Tuning the transverse strain of CdSe (zinc blende) by strain along [110] under uniaxial stress

Runs with optB86b-vdW in VASP 6.6.1 are used to pin down the strain along [110] under uniaxial stress at which the transverse strain of CdSe (zinc blende) equals 0.51 %, to within 0.10 %. Runs can only be done at -3, -1.5, +1.5 and +3 %. Nothing in between is available.

At +1.5 % the calculation returns -0.56 %. -1.5 % was chosen next because a crystal that is stretched in one direction usually shrinks across it and the last value was too low. It comes out at 0.54 %.

That is within the tolerance of the target, so the search stops here after two runs. Exactly 0.51 % would fall at about -1.42 %, interpolating between the runs.